# Searching crystals of three elements for a given minimum direct gap

I ask which of 15 crystals of three elements has a minimum direct gap of 1.362 eV, within 0.100 eV, and calculate the minimum direct gap for one candidate at a time with r2SCAN in GPAW.

For each candidate, the table gives its formation energy from earlier calculations.

```
candidate,formation energy (eV/atom)
SiGe3O8 (C2),-2.0102
NaTlCl3 (Fm-3m),-1.2287
Sc2Si2O7 (Fd-3m),-3.3353
NaInTe2 (I4/mcm),-0.7440
Ag2BrCl (P3m1),-0.5431
NaNbO3 (Cmcm),-2.7524
CdPbSe2 (P6_3mc),-0.6277
MgSnAs2 (I-42d),-0.4230
ZrSi2N4 (P2_1/m),-1.2467
Hf4GeSn3 (P-43m),0.5756
SnSiO4 (P321),-2.1393
CaTiO3 (R3m),-3.3661
Mg3ZnSe4 (P4/mmm),-1.2208
Ag2SnBr6 (Fm-3m),-0.4898
AlIn5P6 (Cm),-0.4404
```

The choice is guided by a trend seen earlier for crystals of three elements. Where the formation energy is higher, the minimum direct gap is mostly smaller.

Beginning with SnSiO4, I get 3.033 eV. The value exceeds the target. Next comes CdPbSe2, with a higher formation energy of −0.6277 eV/atom, and it gives 1.615 eV. On a straight line through the last two results the target lies at a formation energy of about −0.3580 eV/atom, so I go to MgSnAs2, which comes nearest among the rest at −0.4230 eV/atom. It yields 1.000 eV. To bring the value up I take Ag2BrCl, whose formation energy of −0.5431 eV/atom is lower. It yields 1.533 eV. To bring the value down I take AlIn5P6, whose formation energy of −0.4404 eV/atom is higher. It yields 1.367 eV. With this result the crystal matches the target, and I stop.